The task is to find, among 12 crystals that contain gallium, a crystal whose formation energy is -0.359 eV/atom within 0.040 eV/atom. Each candidate is calculated in turn with PET-OMAD-S+D3(BJ), using UPET 0.3.1.

We begin with the mean nearest-neighbour distance of each candidate, known from previous calculations and set out below.

```
candidate	structure	mean nearest-neighbour distance (Å)
GaIn5Sb6	P3m1	2.74
Ga4In4As3P5	Amm2	2.41
Al2GaInP4	I-42m	2.36
AlGa2N3	P3m1	1.91
YGa2InN4	R3m	2.21
Sc2AlGaN4	P3m1	1.96
AlGaInSb3	Imm2	2.66
ScGa2In3As6	Cm	2.50
AlGaInAs3	Imm2	2.47
Al2GaAs3	P3m1	2.43
AlGa3InN5	Cm	1.98
LiGaSeS	P2/c	2.48
```

For crystals that contain gallium, earlier results indicate that the formation energy is mostly higher where the mean nearest-neighbour distance is larger. We let this steer the search.

The search opens with AlGaInSb3, which gives -0.019 eV/atom. That is too high, so we turn to a crystal with a smaller mean nearest-neighbour distance: Al2GaAs3, whose mean nearest-neighbour distance is 2.43 Å. It gives -0.326 eV/atom. This is the crystal we were looking for, so the search ends here.